We're looking among 14 crystals that contain boron for one with a bulk modulus of 176.5 GPa, give or take 7.0 GPa. Each candidate is calculated with PET-OMAD-S in UPET, one after the other. Each candidate's formation energy is already known from earlier calculations, and the table shows them.

```
candidate,structure,formation energy (eV/atom)
TaV2B6,R-3m,-0.75
InB5P6,Cm,-0.17
Y2HfB6,R-3m,-0.75
B2PN,Cm,-0.38
ScVB2,Pmn2_1,-0.64
Ga5BP2N4,P3m1,-0.41
GaBN2,P-4m2,-0.67
AlBP2,R3m,-0.22
B2SbAs,R3m,0.23
Sc3PbB,Pm-3m,-0.55
In2BBi2P,I-4m2,0.32
Hf2VB6,R-3m,-0.91
Sc6SnB2Sb,P4/mmm,-0.67
InB3P4,I-42m,-0.10
```

Earlier results for crystals that contain boron show that those with a higher formation energy mostly have a lower bulk modulus. That gives us a way to choose the next candidate.

So we try GaBN2 first, and the bulk modulus is 257.1 GPa. Since that's too high, we look for a higher formation energy. For AlBP2 the formation energy is -0.22 eV/atom, and the result is 104.2 GPa. A linear estimate from the last two results points to a formation energy of roughly -0.43 eV/atom. So we take Ga5BP2N4, whose formation energy is -0.41 eV/atom, and get 146.2 GPa. If we draw a straight line through the last two points, the target sits at a formation energy near -0.55 eV/atom. The closest remaining candidate is Sc3PbB, at -0.55 eV/atom, which gives 79.9 GPa. Against what the rule of thumb suggests, Sc3PbB takes us further from the target, which shows the formation energy isn't the whole story. Since that's too low, we look for a lower formation energy. For ScVB2 the formation energy is -0.64 eV/atom, and the result is 175.8 GPa. That meets the target of 176.5 GPa within the tolerance, so this crystal is the answer. The search took five runs.